Finding the biaxial strain in the (001) plane that gives MnFe2Co4Ni5 (Pmm2) the wanted maximum atomic spin moment

Goal: find the biaxial strain in the (001) plane at which MnFe2Co4Ni5 (Pmm2) has a maximum atomic spin moment of 3.079 μB, give or take 0.004 μB. Method: PBE in VASP. For this check, the available settings are -0.8, 0, +0.8 and +1.6 %, so the answer has to come from one of those.

Run 1 at 0 % comes out at 3.051 μB.
That's too low, and one run doesn't show which way to go, so the next is at −0.8 %. It gives 3.016 μB.
The last two runs, joined by a straight line, hit the target at roughly +0.64 %. +0.8 % is the nearest setting I can use, and it gives 3.079 μB.
Good enough. The search ends here, after three runs in total.